# Matching a chosen band gap within crystals that contain tin

Which of 15 crystals that contain tin has a band gap of 2.710 eV, to within 0.100 eV? The band gap is calculated with vdW-DF-cx in SIESTA 5.4.2, one candidate at a time. The structures used here were relaxed in advance at the PBEsol level.

Below are the candidates and their already known mean atomic mass.

```
candidate	structure	mean atomic mass (u)
SiGeSn2O8	Immm	39
Ni3Pt3Sn2	P-4m2	125
NbFe6Sn6	P6/mmm	88
AuSn8Sb	C222	127
Ge2SnO6	C2	40
Ba2TiSnO6	P4/mmm	54
Cd2Cu2Ag2GeSnSe8	C2	87
HfSnO4	P2_1/m	60
V4Ge5Sn	Imm2	69
Si4Ge5Sn	Imm2	59
ZrSnPb2O6	P4/mmm	72
Si2SnO6	C2	30
HfSi2Ge2Sn3O16	Pmm2	41
Cu2ZnSnSe4	I-42m	78
SiGe4SnN8	Pm	39
```

Earlier results for crystals that contain tin show that those with a higher mean atomic mass mostly have a smaller band gap. This guides the choice here, though the rule is drawn from crystals that contain tin only.

The first candidate is Ni3Pt3Sn2, with a band gap of 0.000 eV. Too low. The next candidate should have a lower mean atomic mass, so HfSnO4 (60 u) is tried. It gives 2.676 eV. Having found the crystal that meets the target, the search stops after two runs.